We ask at which biaxial strain in the (0001) plane the Fermi velocity of NbN (NiAs type) reaches 4.65 ×10⁵ m/s, within 0.01 ×10⁵ m/s, and answer this with r2SCAN calculations in the unnamed code. Runs are available at -1, 0, +1 and +2 % and at no other settings.

Our first calculation was done at +2 %. It yields 4.70 ×10⁵ m/s. Because the first run was already at a limit of the range and came out too high, the remaining choices all fall on one side. 0 % was next in line and produced 4.57 ×10⁵ m/s. The linear estimate based on the last two runs is about +1.2 %. Running at +1 %, the nearest setting on offer, gives 4.64 ×10⁵ m/s. That result lies within the tolerance, and no further runs were needed. The search took three runs in total.